What biaxial strain in the (0001) plane brings the density of TaN (P-62m) to 13.813 g/cm³? We accept anything within 0.030 g/cm³ and find it with PET-OMat-S calculations in UPET 0.3.1. Keep in mind that runs are possible only at 0, +1, +2 and +3 %, and at no other setting.

First we try 0 %. The result is 14.003 g/cm³. The value so far is too high. We know that stretching a crystal usually lowers its density, so the next setting should be on the side this points to. That is +2 %, and it gives 13.596 g/cm³. From the last two runs, a linear estimate says about +0.9 %. We go to +1 %, as close as we can get, and the result is 13.797 g/cm³. That is within the tolerance, and the search stops after three runs.